We want to find the strain along [001] under uniaxial stress at which RuO2 (rutile) has a basal-plane Drude plasma energy of 3.59 eV, allowing a tolerance of 0.01 eV. The calculations use PBEsol in Quantum ESPRESSO. The calculations are restricted to the following settings: -1, -0.5, 0, +0.5 and +1 %.

At +1 %, the starting point, the result is 3.57 eV. With the first run at the extreme setting and its value too low, there is no room to move outward. The search proceeds with +0.5 % and obtains 3.59 eV. This is within the tolerance, and the search ends with two runs in total.